## ZrN (rock salt): finding the biaxial strain in the (001) plane that gives the wanted Fermi velocity

At what biaxial strain in the (001) plane does the Fermi velocity of ZrN (rock salt) reach 10.63 ×10⁵ m/s, within 0.01 ×10⁵ m/s? We answer this with WC calculations in SIESTA 5.4.2. Only a fixed set of settings can be run: -2.25, -1.5, -0.75 and 0 %.

First run: at −1.5 %, we get 10.61 ×10⁵ m/s. The result is too low. To see which way to go, we need a second run. At −0.75 % we get 10.58 ×10⁵ m/s. Draw a straight line through the last two results. It hits the target near −2.00 %. We run at −2.25 %, the closest setting we have, and get 10.63 ×10⁵ m/s. That falls within the tolerance. We are done after three runs.